# Finding a crystal with the wanted transverse speed of sound among crystals that contain aluminium

Using MACE-MPA-0 in MACE, we go through 10 crystals that contain aluminium one by one, looking for a transverse speed of sound of 1.429 km/s within 0.050 km/s.

We already have the mean atomic mass for all candidates, as listed below.

```
candidate           mean atomic mass (u)
Al2Cd3SnO8 (Cm)                     45.6
Al8CoCu3 (C2)                       38.8
Sc3Ta3Al2N2 (Amm2)                  76.0
Al8CoNi4Pt (P2/m)                   50.3
AlAuO2 (R-3m)                       64.0
AlIn2As3 (Pm)                       80.2
ZnAl4Ni (I422)                      38.7
LuSc2AlO6 (P-6m2)                   38.8
AlBiSe3 (R3c)                       94.6
Sc3Al3Ga2N8 (Pm)                    29.2
```

For crystals that contain aluminium, earlier calculations suggest that the mean atomic mass and the transverse speed of sound tend to move in opposite directions: a higher mean atomic mass mostly means a lower transverse speed of sound. That guides which candidate to try.

To start, we calculate ZnAl4Ni and get 3.121 km/s. Being too high, this points towards a higher mean atomic mass. The candidate AlBiSe3, with a mean atomic mass of 94.6 u, gives 1.461 km/s. So this is the one, and no further candidates need checking.